At which share of S replaced by Se does the mean nearest-neighbour distance of W3MoTe2S6 (Pm) reach 2.476 Å, within 0.005 Å? Calculations with PBE+D3(BJ) in VASP answer this. For this question the available settings are 0, 16.7, 50, 83.3 and 100 %, and the answer must be drawn from among them.

The search starts at 16.7 %, where the calculation gives 2.464 Å. That lies below the target, but from one point we cannot yet tell the direction. A second run at 83.3 % gives 2.532 Å.

With the target between the values at 16.7 % and 83.3 %, the next step is 50 %, lying between these two. It yields 2.491 Å. The search ends without a setting that meets the tolerance. The neighbouring settings 16.7 % and 50 % give results on either side of 2.476 Å, and of these 16.7 % comes closest, with 2.464 Å. Interpolating linearly between them places the target at about 31 %.